# TaB (rock salt): finding the share of Ta replaced by Nb that gives a chosen lattice parameter a

The aim here is to find the share of Ta replaced by Nb that gives TaB (rock salt) a lattice parameter a of 4.6106 Å, within 0.0010 Å. I ran the calculations with PET-OMat-S in UPET. Runs can be done at 0, 25, 50, 75 and 100 % and at no other setting.

My first run was at 0 %. It gave 4.5975 Å.

My first run used a setting at one end of the available range, and its value was already too low. That left only the settings on one side, so I ran 50 % next, which gave 4.6108 Å.

Since this lies within the tolerance, no further runs were needed. The search took two runs in total.